Step by step: reaching a chosen density in KTaO3 (cubic perovskite) by changing the biaxial strain in the (001) plane

At which biaxial strain in the (001) plane does the density of KTaO3 (cubic perovskite) reach 7.062 g/cm³, within 0.020 g/cm³? We answer this with calculations using CHGNet 0.3.0 in the chgnet package. Runs are available at -3.6, -2.4, -1.2 and 0 % and at no other settings.

A first calculation at -1.2 % yields 6.937 g/cm³. Our current value is too low. Because stretching a crystal usually lowers its density, the next run uses -2.4 %, and the result is 7.066 g/cm³.

We are now close enough to the target of 7.062 g/cm³, and the search is complete after two runs. Exactly 7.062 g/cm³ would come at roughly -2.36 %, as interpolation between the runs shows.